The aim here is to find the biaxial strain in the (001) plane at which MgSiN2 (I-42d) has a minimum direct gap of 4.381 eV, give or take 0.010 eV, using calculations with r2SCAN in VASP 6.6.1. The choice is limited, as the calculations can be carried out only at -3.6, -2.4, -1.2 and 0 %.

We begin at 0 %, which yields 4.274 eV.
The search began at an extreme setting, and the result came out too low. That leaves settings on one side only. Trying -2.4 % next gives 4.388 eV.
Close enough to the target of 4.381 eV, that result ends the search.
An interpolation between the runs places the exact value of 4.381 eV at about -2.25 %.